### Setting the mean nearest-neighbour distance of ZrCu (CsCl type) by means of share of Zr replaced by Pd

The mean nearest-neighbour distance of ZrCu (CsCl type) depends on the share of Zr replaced by Pd. The aim is a value of 2.7481 Å, within 0.0080 Å. The runs use PET-OMat-S in UPET 0.3.1. Calculations are available only at 0, 25, 50, 75 and 100 %.

Run 1 is at 0 % and gives 2.8274 Å. A value that is too high came from the first run. That run used a setting at the end of the range. The remaining candidates all lie on one side. 50 % comes next. The result is 2.7334 Å. The runs at 0 % and 50 % lie on either side of the target. A run at 25 % follows. Its result is 2.7718 Å. The search ends without a match. The results for the adjacent settings 25 % and 50 % bracket the target of 2.7481 Å. Both miss the tolerance. The nearer result is 2.7334 Å, from 50 %. A straight line between them crosses the target at about 40 %.